For TiO2 (rutile), the aim is a band gap of 1.993 eV, within 0.010 eV, and the biaxial strain in the (100) plane needed for it is sought through calculations with TPSS in VASP. Before these calculations, the structures were relaxed with another method, PBE. Runs could be performed at -1.5, -0.75, 0, +0.75 and +1.5 % and at no other settings.

Starting at -0.75 %, the value obtained is 1.973 eV. Too low as it stands, the result leaves the direction open, so the next run is placed at -1.5 %. It gives 2.029 eV. In the end, none of the available settings is suitable. The target of 1.993 eV sits between the results of -1.5 % and -0.75 %, neither of which is close enough. The best available is -0.75 %, at 1.973 eV, while linear interpolation points to about -1.02 %.